# Screening crystals of two elements by density

Calculations with LDA, run in GPAW, are used here to find which of 14 crystals of two elements has a density of 2.50 g/cm³, within a tolerance of 0.40 g/cm³, testing one candidate at a time. We already know the mean atomic mass of all candidates. The table lists it.

```
candidate    structure  mean atomic mass (u)
TaCo2      cubic Laves                   100
GaSb          P4_2/mnm                    96
GeSe2           P3_221                    77
PdSb         NiAs type                   114
Ag3Hg       Cu3Au type                   131
NaSn3       Cu3Au type                    95
Al7Cu             Cmmm                    32
TiIr3       Cu3Au type                   156
TiO2            P6_222                    27
TaTe2             R-3m                   145
ZrH2            I4/mmm                    31
InAs          wurtzite                    95
NiSi2         fluorite                    38
AsI3             P-31m                   114
```

For crystals of two elements, earlier results suggest a useful rule: where the mean atomic mass is higher, the density is mostly higher too. This helps decide which candidate to try. We start with GaSb. Its density is 5.45 g/cm³. To bring the value down toward the target, we take NaSn3, with a lower mean atomic mass of 95 u. Its result is 6.40 g/cm³. The rule of thumb does not hold for NaSn3, whose result moved away from the target. Other things besides the mean atomic mass matter, so the search continues. To bring the value down toward the target, we take GeSe2, with a lower mean atomic mass of 77 u. Its result is 5.12 g/cm³. A straight line through the last two results puts the target at a mean atomic mass of about 40 u. Of the candidates left, NiSi2 comes nearest (38 u), and it gives 4.96 g/cm³. The last result lies above the target, which calls for a lower mean atomic mass. The candidate ZrH2, at 31 u, yields 5.91 g/cm³. Contrary to what the mean atomic mass suggested, ZrH2 takes the result further from the target. The rule of thumb has its limits, and we carry on. To bring the value down toward the target, we take TiO2, with a lower mean atomic mass of 27 u. Its result is 2.30 g/cm³. The calculation for TiO2 gives 2.30 g/cm³, close enough to 2.50 g/cm³, and the search ends after six runs.